I searched for the biaxial strain in the (001) plane that gave In5SbAs2P2 (Imm2) a mean nearest-neighbour distance of 2.6580 Å within 0.0020 Å, calculating each setting with PBE in VASP. Only the settings -3, -1.5, 0, +1.5 and +3 % were available for runs, so I could not check anything in between.

Starting at +1.5 %, I got 2.6484 Å.
Since stretching a crystal usually moves its atoms apart and the current value was too low, the next run went to +3 %. That run gave 2.6591 Å.
With that run inside the tolerance, the search was complete after two runs.
Interpolating between the runs, exactly 2.6580 Å would have been reached at about +2.85 %.